Question: for which thickness of a film with (010) faces is the ionisation energy of AlGaSbAs (Cm) equal to 4.81 eV, within 0.02 eV? I settle it with calculations at the PBE level in GPAW. Runs are only possible at 4.2, 6.3, 8.4 and 10.5 Å.

I start at 10.5 Å, which gives 4.73 eV. I began with the setting at the end of the range. The value there is too low, so the remaining candidates all lie on one side, and I continue with 6.3 Å, which gives 5.01 eV. Since the results at 6.3 Å and 10.5 Å bracket the target, I run next at 8.4 Å, between the two, and get 4.81 eV. That is within tolerance: 8.4 Å gives 4.81 eV. I made three runs to get here.

Here is the full list of runs, kept in the order I ran them.

| thickness (Å) | ionisation energy (eV) |
|---|---|
| 10.5 | 4.73 |
| 6.3 | 5.01 |
| 8.4 | 4.81 |